Finding the pressure that gives Mg2SiO4 (spinel) a chosen density

Using PBEsol in VASP, we vary the pressure for Mg2SiO4 (spinel) until its density comes to 3.68 g/cm³, within 0.01 g/cm³. Runs are possible only at the following settings: 0, 2.5, 5 and 7.5 GPa.

Our first run is at 0 GPa. It yields 3.55 g/cm³. The current result is too low. We know that pressure raises the density, so we move to 2.5 GPa, and the value there is 3.59 g/cm³. A linear estimate from the last two runs puts the target near 8.1 GPa. We run at 7.5 GPa, the closest setting available, and get 3.68 g/cm³. The result lies within the tolerance, and the search is done after three runs.